Question: at which strain along [010] under uniaxial stress does the uniaxial stress of ThTi2O6 (C2/c) reach −0.945 GPa, within 0.200 GPa? Answered by calculations with PBEsol in VASP 6.6.1. Runs can be set up at -1, -0.5, +0.5 and +1 %. Intermediate settings are not possible.

The first calculation, at +0.5 %, yields 0.862 GPa. Current value: too high. Since more stretching needs more tensile stress, the next setting is −1 %. Result: −1.720 GPa. A straight line through the last two runs reaches the target at about −0.55 %. Nearest available setting −0.5 %: −0.857 GPa. The target was −0.945 GPa, and this result is within tolerance. Done.